The aim is to find the pressure for which Mg7ZnO8 (P2/m) has a density of 4.068 g/cm³, with a tolerance of 0.005 g/cm³. Each run is a calculation with PBE+D3(BJ) in SIESTA. Keep in mind that runs exist for 0, 1.5, 3 and 4.5 GPa only.

The first run, at 0 GPa, gives 3.962 g/cm³. The value so far is too low. Since pressure raises the density, the next run moves to 3 GPa, which gives 4.034 g/cm³. A linear estimate from the last two runs puts the target near 4.4 GPa. We use the closest available setting, 4.5 GPa, and get 4.067 g/cm³. With this result the target of 4.068 g/cm³ is met, and the search ends.

All runs mentioned above appear in the table below, listed in the order in which they were made.

```
pressure (GPa)  density (g/cm³)
0                         3.962
3                         4.034
4.5                       4.067
```